Here we search for the strain along [100] under uniaxial stress that gives SiGe5Sn2 (Pm) a mean nearest-neighbour distance of 2.492 Å, with a tolerance of 0.001 Å, by running PBEsol calculations in GPAW 26.7.0. Runs are available at 0, +1.5, +3 and +4.5 % and at no other settings.

We start at +4.5 % and get 2.510 Å. The result is too high, and stretching a crystal usually moves its atoms apart. Following that, we choose +1.5 % for the next run and obtain 2.499 Å.

Drawing a straight line through the last two results, we expect the target near −0.4 %. We run at 0 %, the closest setting we can use, and get 2.492 Å. We are now close enough to the target of 2.492 Å, and the search is complete after three runs.